BaSrTi2O6 (P4/mmm): finding the strain along [001] under uniaxial stress that gives the wanted volume per atom

The question is at which strain along [001] under uniaxial stress the volume per atom of BaSrTi2O6 (P4/mmm) reaches 12.628 Å³, within 0.008 Å³. I answered it with calculations using PBE in VASP. As for the grid, it covers -0.8, 0, +0.8 and +1.6 % and nothing in between, since no other settings could be run.

Starting at 0 %, the result is 12.681 Å³. The value so far is too high. Since stretching a crystal usually gives it more volume, the next setting to try is -0.8 %, which gave 12.630 Å³. Close enough: the result is within tolerance, and two runs were needed in total.